Search for a target formation energy among crystals that contain vanadium

Target: a formation energy of −1.810 eV/atom (tolerance 0.090 eV/atom) among 16 crystals that contain vanadium. I run PBE in CP2K on one candidate after another.

Known mean atomic mass of each candidate:

| candidate | mean atomic mass (u) |
|---|---|
| K3ScV2O8 (P-3m1) | 28.01 |
| V2GaP (P6_3/mmc) | 50.65 |
| VO2 (rutile) | 27.65 |
| V6RuGe (Pm-3) | 59.92 |
| Ta3V7Ge6 (P-62m) | 83.45 |
| VNiIr2Si4 (P4/mmm) | 75.80 |
| VMnP2 (P-3m1) | 41.96 |
| Ta2V2CN3 (C2/m) | 64.73 |
| Zr4Ti3VSi8 (Pm) | 49.01 |
| VGe2Pb (R3m) | 100.85 |
| TaNbVN3 (P-6) | 61.14 |
| Nb2V3C5 (I4/mmm) | 39.87 |
| LuVS4 (I4_1/amd) | 59.03 |
| VW (Cmmm) | 117.39 |
| V2WGe6 (C222) | 80.17 |
| VInO4 (P-42_1m) | 38.29 |

For crystals that contain vanadium, earlier results suggest that the formation energy is mostly higher where the mean atomic mass is higher. I pick candidates on that basis.

The first crystal I calculate is VGe2Pb, with a formation energy of 0.326 eV/atom. Too high, so next a crystal with a lower mean atomic mass: VInO4, at 38.29 u. It gives −1.789 eV/atom. This is the crystal I was looking for, and the search ends after two runs.